Here we look for a crystal among 10 films with (10-11) faces with an ionisation energy of 5.20 eV, within 0.10 eV, calculating the ionisation energy with PBE in GPAW candidate by candidate. Each crystal structure had first been relaxed with PBEsol, and these calculations build on that.

Here are the candidates together with their band gap, as found in earlier calculations.

| candidate | crystal structure | film | band gap (eV) |
|---|---|---|---|
| AlGaO3(10-11) | R-3 | 8.1 Å | 2.834 |
| BaGe3(10-11) | P6_3/mmc | 3.8 Å | 0.541 |
| TeS2(10-11) | – | 10 Å, S at the surface | 0.345 |
| TiZnO3(10-11) | R-3 | 8.4 Å | 2.789 |
| TiO2(10-11) | P6_222 | 7.8 Å | 3.349 |
| Ga2O3(10-11) | R-3c | 8.3 Å | 2.035 |
| GaInO3(10-11) | R-3 | 8.6 Å | 1.300 |
| TeSe2(10-11) | – | 10 Å, Se at the surface | 0.236 |
| SiSn(10-11) | R-3m | 3.6 Å, H-capped | 1.636 |
| Ge(10-11) | P6_3/mmc | 7.7 Å, H-capped | 1.045 |

As a guide, earlier results show that films with (10-11) faces with a larger band gap mostly have a higher ionisation energy.

First up is TiZnO3(10-11), with a result of 6.67 eV.

Since the result is above the target, a crystal with a smaller band gap comes next. SiSn(10-11), at 1.636 eV, gives 5.14 eV.

That matches 5.20 eV within the tolerance, so this crystal is the one sought, found after two runs.